The question is at which pressure the change in volume per atom of Cu (fcc) reaches -2.655 %, to within 0.200 %. We answer it by calculation with LDA in CP2K. The calculations are limited to a fixed set of settings, namely 2.5, 5, 7.5 and 10 GPa, and no values in between are available.

A first run at 7.5 GPa yields -3.721 %. We are too low, but one run does not show which direction raises the value. A second run at 10 GPa gives -4.797 %. A straight line through the last two runs reaches the target at about 5.0 GPa. The nearest available setting is 5 GPa, and it gives -2.570 %. This is within the tolerance, and the search is complete after three runs.